The band gap of CdS (zinc blende) should reach 2.248 eV within 0.007 eV. The pressure is varied to find the point. Method: HSE06, program: VASP 6.6.1. The input structures had been relaxed with PBEsol first. The available settings are 0, 1, 2 and 4 GPa. No others can be run.

At 1 GPa, the first calculation gives 2.231 eV.
Below target. With one point the trend is unknown, so 4 GPa is tried next. Result: 2.331 eV.
The target lies between the results at 1 GPa and 4 GPa. The next run is at 2 GPa, between the two. It gives 2.268 eV.
Result: no available setting fits. The target of 2.248 eV falls between 1 GPa and 2 GPa. Neither result is within the tolerance. Best result: 1 GPa, with 2.231 eV. A straight line between the two would hit the target near 1.5 GPa.

Below is the full list of runs, kept in the order they were made.

```
pressure (GPa)  band gap (eV)
1                       2.231
4                       2.331
2                       2.268
```